Locating the strain along [0001] under uniaxial stress at which SiC (P6_3mc) attains a given band gap

A series of PBEsol calculations in FLEUR was undertaken to establish the strain along [0001] under uniaxial stress at which the band gap of SiC (P6_3mc) lies within 0.010 eV of 1.977 eV. All calculations start from structures that had previously been relaxed with PBE. It should be noted that results can be obtained only at 0, +1, +2 and +3 %.

The initial run was made at 0 % and produced 2.114 eV. The first run used the setting at one end of the range, and its value came out too high. That leaves only the settings on one side, so +1 % is tried next. It gives 2.046 eV. A linear estimate from the last two results places the target at about +2.0 %. The run was made at +2 %, the closest setting available, and yielded 1.978 eV. The search is therefore complete, having required three runs in total.